**Finding the biaxial strain in the (10-10) plane at which AlIn3O6 (R3) reaches a target band gap**

Which biaxial strain in the (10-10) plane gives AlIn3O6 (R3) a band gap of 1.350 eV, allowing 0.020 eV? The answer comes from calculations with PBE, run in GPAW 26.7.0. Runs can only be done at -2.4, -1.2, 0, +1.2 and +2.4 %. Nothing in between is available.

At 0 %, the first calculation yields 1.586 eV. The value is above the target. To find the direction, a second run is made at +2.4 %, giving 1.363 eV. This lies within the tolerance, and the search ends.